## Setting the volume per atom of Si4SnC5 (P3m1) by varying the strain along [1-100] under uniaxial stress

For Si4SnC5 (P3m1), the volume per atom depends on the strain along [1-100] under uniaxial stress. The aim is a volume per atom of 11.632 Å³, within 0.010 Å³. We calculate it with GFN1-xTB in tblite. Runs are possible at -3, -2, -1 and 0 %, and at no other setting.

A first calculation at 0 % yields 11.655 Å³. The current value is too high. We recall that stretching a crystal usually gives it more volume. This points to −2 % as the next setting, and the calculation gives 11.525 Å³. Since the target falls between the values at −2 % and 0 %, the next setting is −1 %. It yields 11.590 Å³. No available setting meets the target. The results for −1 % and 0 % enclose 11.632 Å³, yet both fall outside the tolerance. Of these, 0 % comes nearest, with 11.655 Å³. Linear interpolation places the target at about −0.4 %.